### Finding the biaxial strain in the (0001) plane at which SiC (wurtzite) reaches a set in-plane stress

Target: an in-plane stress of 6.36 GPa for SiC (wurtzite), with a tolerance of 0.80 GPa. The setting to vary is the biaxial strain in the (0001) plane, and the calculations use non-SCC DFTB in DFTB+. We can only run the calculations at -1.5, -0.75, +0.75 and +1.5 %.

Run one is at -0.75 %. It gives -4.35 GPa. So far the result is too low. We know that more stretching needs more tensile stress, so the next run uses +1.5 %. It gives 6.91 GPa.

That is within the tolerance, and the search ends after two runs. Interpolation between the runs puts the exact value of 6.36 GPa at roughly +1.390 %.